**How the pressure sets the density of ScAlGaInO6 (Cm)**

The question here is at which pressure the density of ScAlGaInO6 (Cm) comes to 4.98 g/cm³, to within 0.01 g/cm³. Calculations with PBE in Quantum ESPRESSO are used to find it. Keep in mind that runs are possible at 0, 2.5, 5 and 7.5 GPa and at no other settings.

The first run, at 0 GPa, gives 4.80 g/cm³.

The result is too low. Physics helps with the next choice here: pressure raises the density. Following this, we move to 5 GPa, which gives 4.97 g/cm³.

Since this falls within the tolerance, the search ends after two runs.